The aim here is to find the pressure at which the lattice parameter a of Al4As2PN (R3m) reaches 3.626 Å, within 0.006 Å. Calculations with PET-OMAD-S in UPET provide the answer. Because runs can only be performed at 0, 3, 6 and 9 GPa, the question comes down to choosing among these settings.

A first calculation at 0 GPa yields 3.753 Å. So far the result is too high. Physics offers a guide here: pressure usually shortens the lattice parameters. Following that hint, the next run uses 3 GPa and yields 3.707 Å.

A linear estimate from the last two runs points to roughly 8.3 GPa, so the next run uses the nearest available setting, 9 GPa, and yields 3.629 Å. The run at 9 GPa gives 3.629 Å, close enough to 3.626 Å. The search is complete.